The question addressed here is at which thickness of a hydrogen-capped film with (001) faces the band gap of SiGe (Pmma) reaches 1.421 eV, within 0.050 eV, and it is answered by HSEsol calculations in VASP 6.6.1. Structural relaxation had been performed earlier with PBEsol, and the resulting crystal structures were used as they were. Calculations are available only at 5.5, 11.1, 16.6 and 22.2 Å, so the answer can be given only in terms of these settings.

A first calculation at 5.5 Å gives a value of 2.659 eV. With the first run at one end of the range producing a value that was too high, only settings lying on one side were left to examine. Of these, 16.6 Å came next, and the result was 1.417 eV. No further calculation is required, as this result already lies within the tolerance.